Screening of crystals that contain hafnium with respect to electronic permittivity

Which of 14 crystals that contain hafnium has an electronic permittivity of 3.761, within 0.090, was determined by calculating the electronic permittivity of the candidates one by one with LDA in VASP.

Below, the minimum direct gap known from earlier calculations is tabulated for each of the candidates.

| candidate | structure | minimum direct gap (eV) |
|---|---|---|
| Li2HfMoO6 | R-3 | 2.43 |
| Sr2HfTiO6 | P4mm | 2.62 |
| Li2HfO3 | C2/m | 4.56 |
| MgHf2ZnO6 | R3 | 4.65 |
| HfSnO4 | Cmmm | 2.42 |
| HfNF | half-Heusler | 4.17 |
| ZrHfO4 | Cmmm | 3.62 |
| HfPtSn | half-Heusler | 1.85 |
| SrCaHf2O6 | Imm2 | 4.05 |
| HfSiO4 | I4_1/amd | 5.81 |
| Zr3HfO8 | C222 | 4.02 |
| HfO2 | I4_1/amd | 4.61 |
| HfSiO4 | I-4m2 | 4.01 |
| Sr2HfTiO6 | I4/m | 2.79 |

For crystals that contain hafnium, earlier results indicate that the electronic permittivity is mostly lower when the minimum direct gap is larger. This relation was applied in selecting the candidates.

The search was started with HfSnO4, giving 4.482. A crystal with a larger minimum direct gap was required, since the result was too high. For Sr2HfTiO6 (P4mm), with 2.62 eV, the calculation yielded 5.012. The result for Sr2HfTiO6 (P4mm) moved away from the target, contrary to the rule of thumb, which indicates that the minimum direct gap is not the only factor. The search was nevertheless continued. A crystal with a larger minimum direct gap was required, since the result was too high. For Sr2HfTiO6 (I4/m), with 2.79 eV, the calculation yielded 5.267. With Sr2HfTiO6 (I4/m), the result departed from the target despite the rule of thumb, so the minimum direct gap is evidently not decisive on its own. The search was then continued. As the value was too high, ZrHfO4 was taken next because of its larger minimum direct gap of 3.62 eV. A value of 4.951 was obtained. The value being above the target, the next candidate was Zr3HfO8, which has a larger minimum direct gap (4.02 eV). It gave 4.397. Fitting a straight line to the last two results pointed to a minimum direct gap of about 4.48 eV. Next was Li2HfO3, with 4.56 eV, the nearest available. Result: 3.801. This crystal is therefore the one that was sought, and the search was ended.